The aim of this search is to find which of 11 sheets that contain sulfur has a density of states near the Fermi level of 0.145 states/eV per atom, within 0.020 states/eV per atom. The density of states near the Fermi level is calculated with LDA in CP2K for one candidate at a time.

The following table collects the mean nearest-neighbour distance of every candidate, taken from earlier calculations.

```
candidate                         form  mean nearest-neighbour distance (Å)
SiSnTe2S2                     2 layers                                2.490
GeSb2S4    parallel, S over a deeper S                                2.628
TiSnSe2S2                 single layer                                2.491
MoS2                      single layer                                2.386
ZrMoS4                        2 layers                                2.425
TiMoS4                    single layer                                2.382
MoSO                      single layer                                2.228
TiSnS4                    single layer                                2.436
V3Se4S2                   single layer                                2.356
MnS2                      single layer                                2.281
VS2                           2 layers                                2.309
```

Earlier results for sheets that contain sulfur indicate that a larger mean nearest-neighbour distance mostly goes together with a lower density of states near the Fermi level. The choice of candidates was based on this.

The search begins with ZrMoS4, for which the calculation gives 0.612 states/eV per atom. The value exceeds the target, and the search therefore moves to a larger mean nearest-neighbour distance. For GeSb2S4, with a mean nearest-neighbour distance of 2.628 Å, the result is 0.101 states/eV per atom. Since the result lies below the target, the next candidate should have a smaller mean nearest-neighbour distance. This is TiSnSe2S2, with 2.491 Å, and its calculation gives 0.220 states/eV per atom. After three runs, the search stops here. The mean nearest-neighbour distance of the wanted crystal should lie between 2.491 Å and 2.628 Å, as follows from the results gathered so far and from the rule used to guide the search. No untried candidate has a mean nearest-neighbour distance in this range, and the nearest value found was 0.101 states/eV per atom for GeSb2S4.